# Search among crystals that contain aluminium for a target effective electron mass

Which of 10 crystals that contain aluminium has an effective electron mass of 0.281 mₑ, within 0.030 mₑ? The effective electron mass is calculated one candidate at a time with PBEsol in SIESTA 5.4.2. The geometries used here come from a prior r2SCAN relaxation.

The table below lists the minimum direct gap of each candidate from earlier calculations.

| candidate | structure | minimum direct gap (eV) |
|---|---|---|
| LaAlO3 | cubic perovskite | 3.53 |
| LaAl2BiO6 | P4/mmm | 3.21 |
| GaAlAs2 | P3m1 | 1.00 |
| NbAlSiGeO8 | I-4m2 | 3.59 |
| Al2Ga6AsP7 | P3m1 | 1.29 |
| La2ScAlO6 | C2/m | 3.98 |
| Sc3AlInN5 | R3m | 1.56 |
| Y3AlInN5 | Cm | 1.59 |
| AlGa3InN5 | Cm | 1.28 |
| AlInAs2 | P-4m2 | 0.79 |

Earlier results for crystals that contain aluminium show that those with a larger minimum direct gap mostly have a larger effective electron mass. This guides the choice.

A first calculation on LaAl2BiO6 gives 0.402 mₑ. To bring the value down, a crystal with a smaller minimum direct gap is chosen. This is Y3AlInN5 (1.59 eV), which gives 0.387 mₑ. This is too high. A crystal with a smaller minimum direct gap is next: Al2Ga6AsP7, with 1.29 eV. It gives 0.284 mₑ. That is within the tolerance, so this crystal is the one sought. The search took three runs.